We look for a crystal among 11 crystals of space group I4/mmm whose shear modulus is 98.4 GPa, to within 5.0 GPa. Candidates are calculated one by one with LDA in the unnamed plane-wave code.

Earlier calculations provide the mean nearest-neighbour distance for all candidates. They are collected here.

```
candidate,mean nearest-neighbour distance (Å)
Sn2Pb2Se3S,2.94
AlFe7,2.37
Mg8SiGe2Sn,2.74
WGe2,2.65
Ba2SrCaTi4O12,2.09
Nb2VB3,2.18
Hf4CN2,2.21
Cr2Pd5Pt,2.68
WSi2,2.58
KNaGa3,2.76
Hg3TeS2,2.65
```

The choice is guided by what earlier results show for crystals of space group I4/mmm: where the mean nearest-neighbour distance is larger, the shear modulus is mostly lower.

We start with Mg8SiGe2Sn. Its shear modulus is 42.6 GPa. Too low. Moving to a smaller mean nearest-neighbour distance, the search takes WSi2, at 2.58 Å, which returns 205.2 GPa. A straight line through the two latest results meets the target at a mean nearest-neighbour distance of about 2.69 Å, so the next candidate is Cr2Pd5Pt, at 2.68 Å. It yields 100.5 GPa. This crystal is the one the search was for. It took three runs to find it.